**Finding the biaxial strain in the (001) plane that sets the in-plane stress of CrSb2 (Pnn2)**

Goal: find the biaxial strain in the (001) plane that gives CrSb2 (Pnn2) an in-plane stress of -1.26 GPa, to within 0.30 GPa. Each run is a PBE calculation in VASP. We can only run the calculations at -1.5, -0.75, +0.75 and +1.5 %.

We start at +0.75 %. The result is 1.27 GPa. So far the result is too high. We know that more stretching needs more tensile stress. This points to -0.75 %, which gives -1.36 GPa. This is within the tolerance, so the search ends.